The task: find the biaxial strain in the (001) plane at which TaMo (Cmmm) has a density of 13.729 g/cm³, to within 0.020 g/cm³. Each run is a PBE calculation in GPAW 26.7.0. Keep in mind that runs can be done at -0.8, 0, +0.8 and +1.6 % and nowhere in between.

The search begins at 0 %, which gives 13.618 g/cm³.

The current value is too low. Since stretching a crystal usually lowers its density, we choose -0.8 %, and the result is 13.728 g/cm³. This is within the tolerance, so the search stops here.